The search covers 10 crystals that contain oxygen, with the goal of an electronic permittivity of 5.495 to within 0.100. Candidates are calculated one by one with PBEsol as implemented in VASP. From earlier calculations, the band gap is known for every candidate. The values are shown below.

| candidate | structure | band gap (eV) |
|---|---|---|
| MgTi2GeO6 | R3 | 1.54 |
| Ca3ZrTi2O9 | P-3m1 | 2.26 |
| TaAsO4 | Pc | 2.63 |
| CuScO2 | P6_3/mmc | 2.35 |
| SiO2 | P3_221 | 5.70 |
| ScNbGe2O8 | I-4m2 | 3.17 |
| SnSiO4 | I4_1/a | 2.07 |
| YBiO3 | P-3m1 | 2.05 |
| YAlO3 | I4/mcm | 3.62 |
| HfTi3O8 | I-42m | 2.49 |

In earlier results for crystals that contain oxygen, those with a larger band gap mostly had a lower electronic permittivity. The search relies on this trend when choosing candidates.

The calculation for YBiO3, the first candidate, gives 6.122.

The result lies above the target, so the search turns to TaAsO4, whose band gap of 2.63 eV is larger. Its calculated value is 5.459.

Since this result is within the tolerance of the target value, the search among the candidates is complete.